Which share of In replaced by Al gives In3P2N (Pm) a lattice parameter c of 9.6558 Å? The tolerance is 0.0400 Å. Runs with PBEsol in Quantum ESPRESSO 7.5 settle this. Each run must use one of the settings 0, 33.3, 66.7, 83.3 and 100 %.

A first calculation at 66.7 % yields 9.1459 Å. The target is higher. With one run only, the way to go is unclear. The next run is at 0 %. It gives 9.6414 Å. This lies within the tolerance, and the search ends.